For Pt3Te2Se3S (P3m1), we search for the biaxial strain in the (0001) plane that gives a volume per atom of 20.81 Å³ within 0.01 Å³. The runs use PBE+D3(BJ) in VASP. Calculations are available only at 0, +0.5, +1 and +1.5 %.

A first run at 0 % yields 20.79 Å³. Because stretching a crystal usually gives it more volume, a result that is too low points to +0.5 %. That setting gives 20.85 Å³. Between the neighbouring settings 0 % and +0.5 %, the result passes through the target of 20.81 Å³. Neither setting is within the tolerance. The nearest result is 20.79 Å³ at 0 %. By linear interpolation, the target would be reached at about +0.17 %.